The task is to find, among 11 crystals with the zinc-blende structure, one whose maximum zone-centre phonon frequency without LO shift equals 170.99 cm⁻¹ within 20.00 cm⁻¹. Calculations with PBE in CP2K 2026.2 are done one candidate at a time. The table below gives the volume per atom of each candidate, taken from earlier calculations.

```
candidate  volume per atom (Å³)
NbN                       13.54
InSb                      36.80
GaSb                      30.29
PtGe                      22.44
TaGe                      25.07
GeSn                      30.24
NbC                       14.14
SiSn                      28.18
TiC                       13.24
BAs                       14.01
GePb                      33.71
```

We draw on earlier results for crystals with the zinc-blende structure. In these, a larger volume per atom usually comes with a lower maximum zone-centre phonon frequency without LO shift. The search is guided accordingly.

A first calculation, for GeSn, gives a maximum zone-centre phonon frequency without LO shift of 213.85 cm⁻¹. This is too high. The next candidate should have a larger volume per atom. We take GePb, with a volume per atom of 33.71 Å³. It gives 172.92 cm⁻¹. This crystal meets the requirement, and the search ends.